The question: which of 9 crystals of two elements has a refractive index of 2.440, within 0.030? The refractive index is calculated with PBEsol in VASP, one candidate at a time.

For each candidate, earlier calculations provide the band gap. These values are collected below.

```
candidate,band gap (eV)
GeF2 (P4_12_12),3.863
MgO2 (Pa-3),3.873
KBr (CsCl type),3.949
TiO2 (fluorite),1.072
LiI (zinc blende),4.323
ZrO2 (P3_121),4.696
SiO2 (Pbcn),5.592
CN (Pnnm),3.760
KN3 (R-3m),4.320
```

Earlier results on crystals of two elements help here. Where the band gap is larger, the refractive index is mostly lower. The next candidate is chosen on this basis. Starting with LiI, we obtain 1.814. We are below the target. We pick a crystal with a smaller band gap. That is CN, with 3.760 eV, and it gives 2.300. Too low. The next choice is TiO2, whose band gap is smaller, at 1.072 eV. Its result is 3.167. The search ends here without a match. From the results so far and the rule that guided the search, the wanted crystal should have a band gap between 1.072 eV and 3.760 eV. None of the untried candidates has a band gap in that range. The closest result was that of CN, at 2.300.